The goal was to identify which of 8 crystals of the WC type has a Drude plasma energy of 6.193 eV to within 0.090 eV. For this purpose, the Drude plasma energy was calculated with PBE in FLEUR MaX-R8.1, one candidate after another. Prior to these calculations, the crystal structures were relaxed with PBEsol. For each candidate, the Fermi velocity obtained in earlier calculations is given in the table below.

| candidate | mean Fermi velocity (×10⁵ m/s) |
|---|---|
| TiAl | 2.95 |
| MoP | 6.29 |
| LiPt | 8.70 |
| GaAg | 11.74 |
| ZnPt | 7.18 |
| LiPd | 7.50 |
| AlCu | 8.30 |
| CdPd | 7.92 |

The choice of candidates was guided by earlier results for crystals of the WC type, in which a higher Fermi velocity mostly goes together with a higher Drude plasma energy.

For the first candidate, GaAg, we obtain a Drude plasma energy of 7.707 eV. This is above the target, so we turned to a crystal with a lower Fermi velocity, namely AlCu (8.30 ×10⁵ m/s), which gives 6.220 eV. The crystal thus meets the target of 6.193 eV within the tolerance and is the one the search was aimed at.